Adjusting the share of Rb replaced by Li to obtain a chosen volume per atom for RbI (rock salt)

At which share of Rb replaced by Li does the volume per atom of RbI (rock salt) come to 39.571 Å³, within 1.000 Å³? This question is answered here with PBEsol calculations in VASP 6.6.1. Only the settings 0, 25, 50, 75 and 100 % were available for the runs.

A first run was made at 25 % and gave 44.526 Å³.
This value is higher than the target, and to find out which way to go a second run was made at 50 %, which gives 39.724 Å³.
That is within the tolerance, so this run concluded the search.